A search was made for the biaxial strain in the (010) plane that brought the volume per atom of Co3Ir2Si10 (R-3m) to 13.233 Å³, within 0.020 Å³, using calculations with PBEsol in the unnamed plane-wave code. Only the settings -2.4, -1.6, -0.8 and 0 % were accessible to the calculations.

The search began at 0 %, where the result was 13.548 Å³.

The current value was too high, and because stretching a crystal usually gives it more volume, the search turned to the side this implied. At -1.6 % the result was 13.347 Å³.

From a linear estimate based on the last two runs, the target was expected at about -2.51 %. The next run, at -2.4 %, gave 13.247 Å³.

The value was within the tolerance, so the search concluded after three runs.